Finding the right biaxial strain in the (001) plane for a chosen strain normal to the plane in FeCoB2 (P2_1/m)

At what biaxial strain in the (001) plane does the strain normal to the plane of FeCoB2 (P2_1/m) reach 1.6 %, to within 0.2 %? Calculations with PET-OMat-S in UPET answer the question. Any answer has to come from a short list, since runs are available at -1.6, -0.8, +0.8 and +1.6 % and nowhere in between.

The first run, at +0.8 %, gives -0.8 %. Because a crystal that is stretched in a plane usually gets thinner across it, a value that is too low points towards -1.6 %. Running that setting yields 1.7 %. That settles it: -1.6 % gives 1.7 %, close enough to 1.6 %, after two runs.